The strain along [11-20] under uniaxial stress at which the volume per atom of Sn4TeSe3S4 (P3m1) equals 24.506 Å³ within 0.010 Å³ is sought. Calculations are carried out with PBE+D3(BJ) in VASP 6.6.1. No setting other than -1, 0, +1 and +2 % can be used in a run.

The first run is made at 0 % and gives 24.603 Å³.

So far the result is too high. It is known that stretching a crystal usually gives it more volume. The search is therefore moved to −1 %, and 24.507 Å³ is obtained. This result is accepted as within the tolerance, and the search is concluded.